Find the pressure at which Ag (fcc) has a lattice parameter a of 4.0000 Å, within 0.0080 Å. The runs use PBEsol in the unnamed code. The available settings are limited to 0, 5, 10, 15 and 20 GPa.

A first run at 0 GPa yields 4.0540 Å.

The value is too high. We know that pressure usually shortens the lattice parameters, so 10 GPa is the setting to try, and it yields 3.9620 Å.

The last two runs, joined by a straight line, meet the target at about 5.9 GPa. At 5 GPa, the nearest setting, the result is 4.0035 Å.

This lies within the tolerance, so the search ends after three runs.

The table below collects each run in turn, from first to last.

| pressure (GPa) | a (Å) |
|---|---|
| 0 | 4.0540 |
| 10 | 3.9620 |
| 5 | 4.0035 |